## Matching a target band gap within crystals that contain oxygen

This section identifies a crystal among 12 crystals that contain oxygen whose band gap equals 2.912 eV within 0.100 eV. Each candidate is calculated in turn with DD-PBE0 in VASP 6.6.1. We relax all crystal structures with HSE06 before these calculations.

The table below lists the mean atomic mass, which we know in advance for all candidates.

```
candidate             structure  mean atomic mass (u)
SrSnO3                     Imma                 50.87
YAsO3                       R3m                 42.36
SnPbO3                   I4/mcm                 74.78
Ba4ZrHfTi2O12            I4/mmm                 55.34
KTaO3          cubic perovskite                 53.61
CaPb2O5                    C2/c                 66.81
ZnO                    wurtzite                 40.69
ZrGe2SnO6                P4/mmm                 45.12
GaAsO3                      R3m                 38.53
BaSr3Sb2O                  I4mm                 94.24
Zn2GeO4                   I-42d                 38.20
ZrSnPb2O6                P4/mmm                 72.03
```

The choice of candidates follows a trend seen in earlier results for crystals that contain oxygen. In these, a higher mean atomic mass usually comes with a smaller band gap. We start with ZrSnPb2O6 and obtain a band gap of 3.525 eV. This is too high, so we turn to a crystal with a higher mean atomic mass: SnPbO3, with a mean atomic mass of 74.78 u, gives 2.961 eV. This crystal fulfils the criterion, which concludes the search.